The task is to find the biaxial strain in the (001) plane at which Si7Ge (P-4m2) has a maximum zone-centre phonon frequency without LO shift of 503.8 cm⁻¹, within 1.0 cm⁻¹. The runs use revPBE in VASP. The calculations can be done at -3, -2, -1 and 0 % and at no other setting.

The search begins at 0 %, with a result of 488.8 cm⁻¹. A value that is too low at an end setting leaves one direction open. The search takes that direction. -1 % gives 496.1 cm⁻¹.

Draw a straight line through the last two results. It meets the target at roughly -2.1 %. Next run: -2 %, giving 503.5 cm⁻¹. The tolerance is met. The search stops here.